Tuning the in-plane stress of GaIn5P6 (P3m1) by varying the biaxial strain in the (0001) plane

We look for the biaxial strain in the (0001) plane that brings the in-plane stress of GaIn5P6 (P3m1) to 2.58 GPa, with a tolerance of 0.30 GPa, using PBEsol calculations in Quantum ESPRESSO 7.5. Calculations can only be run at the following settings: -2, -1, +1 and +2 %.

The first run, at -2 %, gives -3.03 GPa. Our value is too low. It is known that more stretching needs more tensile stress, so the search continues with -1 %. This gives -1.46 GPa. A straight line through the last two runs reaches the target at about +1.6 %. The nearest available setting is +2 %, which gives 2.69 GPa. This result is close enough to the target, so no further runs are needed.